### Crystals that contain lead: screening for a target effective electron mass

The task is to find which of 12 crystals that contain lead has an effective electron mass of 0.330 mₑ, within 0.030 mₑ. The effective electron mass is calculated for one candidate at a time with r2SCAN+rVV10 in VASP. The structures used here are those obtained from a relaxation with PBE.

The band gap of each candidate is known from earlier calculations and is listed below.

| candidate | band gap (eV) |
|---|---|
| HgPbS2 (R-3m) | 0.3 |
| Cs2SrPbF6 (Fm-3m) | 5.3 |
| ZrTiPb2O6 (P4mm) | 2.2 |
| CdPbTe2 (P3m1) | 1.0 |
| TiSnPb2O6 (Amm2) | 2.1 |
| TiSnPb2O6 (Fm-3m) | 3.0 |
| TaPb2BiO6 (Amm2) | 2.0 |
| SrCd4PbO6 (Cmmm) | 0.6 |
| Sr2ZrPbO6 (C2/m) | 2.4 |
| CdPb3Te3S (Pmm2) | 0.6 |
| ScPb2BiO6 (Fm-3m) | 2.3 |
| ZnPbS2 (R-3m) | 0.4 |

Previous results for crystals that contain lead point to a common tendency, namely that a larger band gap mostly accompanies a larger effective electron mass. This informs the choice.

1. The first calculation, for SrCd4PbO6, yielded 0.265 mₑ.
2. Too low. Following the rule of thumb, CdPbTe2 was chosen next for its larger band gap of 1.0 eV, and it gave 0.327 mₑ.

With a result of 0.327 mₑ, CdPbTe2 lies within the tolerance. In total, two runs were needed.